The target is a substitution energy of 1.65 eV, within 0.20 eV, and the candidates are 11 aluminium-doped crystals. Calculations with PBEsol in VASP 6.6.1 are run for one candidate after another.

The table below lists the change in volume per atom of each candidate, taken from earlier calculations.

| candidate | crystal structure | defect | change in volume (%) |
|---|---|---|---|
| Ga4AsN3 | P-43m | Al-doped, cell of 32 atoms | −0.4 |
| In2Pt | antifluorite | Al-doped, cell of 24 atoms | −1.2 |
| MgZnO2 | R-3m | Al-doped, cell of 28 atoms | 1.0 |
| Mg2SiO4 | spinel | Al-doped, cell of 28 atoms | 2.0 |
| Cr2CdO4 | spinel | Al-doped, cell of 28 atoms | −3.2 |
| Fe2SnPbO6 | R3 | Al-doped, cell of 40 atoms | −3.1 |
| Nb3Sn | Pm-3n | Al-doped, cell of 32 atoms | −0.7 |
| Si3N4 | P6_3/m | Al-doped, cell of 28 atoms | 1.6 |
| Mg2ZnCdO4 | Amm2 | Al-doped, cell of 32 atoms | −0.3 |
| SiGe5N8 | R-3m | Al-doped, cell of 28 atoms | 0.2 |
| SiSn | P3m1 | Al-doped, cell of 24 atoms | 0.7 |

The choice of candidates is guided by earlier results for aluminium-doped crystals: there, a larger change in volume per atom mostly comes with a higher substitution energy.

The first crystal to be calculated is Al-doped Cr2CdO4, and the result is −2.45 eV. Because the value is too low, the search turns to Al-doped SiSn, which has a larger change in volume per atom (0.7 %). The calculation gives −0.29 eV. Since the value is too low, a candidate with a larger change in volume per atom is chosen next. This is Al-doped Mg2SiO4, whose change in volume per atom is 2.0 %, and its result is 2.44 eV. From the last two points, a straight line predicts a change in volume per atom of roughly 1.6 %. The nearest remaining crystal is Al-doped Si3N4, with 1.6 %. It yields 1.53 eV. That meets the target of 1.65 eV within the tolerance, and the search stops after four runs.